This search looks for the strain along [1-100] under uniaxial stress at which the maximum zone-centre phonon frequency without LO shift of Ba2LaTaO6 (R-3) comes to 778.6 cm⁻¹, within 0.5 cm⁻¹. Each run uses r2SCAN in the unnamed plane-wave code. Only the values 0, +0.8, +1.6 and +2.4 % can be sampled in the calculations.

A first run at +2.4 % yields 775.4 cm⁻¹.

Run one used the outermost setting, and the value came out too low. The remaining settings are all on one side. The search moved to +0.8 %. This run gave 782.0 cm⁻¹.

From a straight line through the last two points, the target lies at about +1.62 %. The run at +1.6 % gives 778.7 cm⁻¹.

With 778.7 cm⁻¹ at +1.6 %, the target of 778.6 cm⁻¹ is met. In total, three runs were made.

The table below lists all runs in the order in which they were made.

| strain (%) | max. phonon at Γ, no LO shift (cm⁻¹) |
|---|---|
| 2.4 | 775.4 |
| 0.8 | 782.0 |
| 1.6 | 778.7 |